I looked for the pressure that brings the lattice parameter a of SrO (rock salt) to 5.1055 Å, within 0.0060 Å, using r2SCAN in VASP 6.6.1. Keep in mind that runs are only possible at 0, 2, 4, 6 and 8 GPa, so the answer has to be one of those settings.

I started at 6 GPa and got 5.0732 Å. As the value is too low and pressure usually shortens the lattice parameters, the search shifts to 2 GPa. That run gave 5.1345 Å. A straight line through the last two runs hits the target at about 3.9 GPa. The nearest setting available is 4 GPa, which gives 5.1025 Å. That sits within the tolerance of the target, so no further runs are needed. Total: three runs.